Sought among 10 crystals of three elements: a minimum direct gap of 3.3 eV, within 0.1 eV. Candidates are calculated one at a time with rev-vdW-DF2 in CP2K. Crystal structures relaxed with PBEsol before these calculations.

Already known mean atomic mass per candidate:

| candidate | mean atomic mass (u) |
|---|---|
| ScAlO3 (R32) | 24 |
| Al2GaAs3 (Imm2) | 58 |
| Al3InN4 (Pm) | 31 |
| Nb3Al3N8 (Pm) | 34 |
| Mg2SiO4 (spinel) | 20 |
| TiSiC2 (P3m1) | 25 |
| ScGaO3 (Cm) | 33 |
| In2Ge2O7 (C2/m) | 44 |
| AlGaO3 (Cm) | 29 |
| Si3GeO8 (C2) | 24 |

Earlier results for crystals of three elements show that a higher mean atomic mass mostly goes with a smaller minimum direct gap. This guides the choice of candidates. In2Ge2O7 first. Its minimum direct gap comes out as 2.0 eV. Since the result falls short, the next pick has a lower mean atomic mass: Nb3Al3N8 at 34 u, yielding 2.0 eV. Since the target is undershot, the next candidate is Si3GeO8, whose mean atomic mass is lower at 24 u, and it returns 4.8 eV. A straight line through the last two results gives a mean atomic mass of about 29 u. The nearest candidate left, AlGaO3 with 29 u, gives 3.3 eV. This crystal is the one looked for, and the search ends here.